Suppose we need the density of Si3SnO8 (Immm) to be 7.62 g/cm³, to within 0.20 g/cm³. At which share of Si replaced by Hf does that happen? Calculations with SevenNet-l3i5 in SevenNet can tell us. In this tutorial, the only settings we can run are 0, 33.3, 66.7 and 100 %.

Our first try is at 100 %, and it gives 8.51 g/cm³. Because we started at an extreme setting and the result was too high, there is only one direction left to go. Next comes 33.3 %, which gives 6.43 g/cm³. Next, we draw a straight line through the last two points. It meets the target near 71 %, so we run at 66.7 %, the closest setting, and get 7.61 g/cm³. We are now within the tolerance, which ends the search after three runs.

Here is a summary of all the runs, arranged in the order in which they were performed.

| share replaced (%) | density (g/cm³) |
|---|---|
| 100 | 8.51 |
| 33.3 | 6.43 |
| 66.7 | 7.61 |